Calculations at the PBE level in VASP were used to locate the biaxial strain in the (010) plane at which HfNb3O8 (Immm) attains a mean nearest-neighbour distance of 2.0810 Å, to within 0.0020 Å. Runs can be carried out only at 0, +1.2, +2.4 and +3.6 %, with no intermediate settings.

A first calculation at +2.4 % gives a value of 2.0713 Å.

So far the value is too low. It is known that stretching a crystal usually moves its atoms apart, and the search therefore continues with +3.6 %, for which we obtain 2.0803 Å.

The result lies close enough to 2.0810 Å to fall within the tolerance, and no further runs are needed.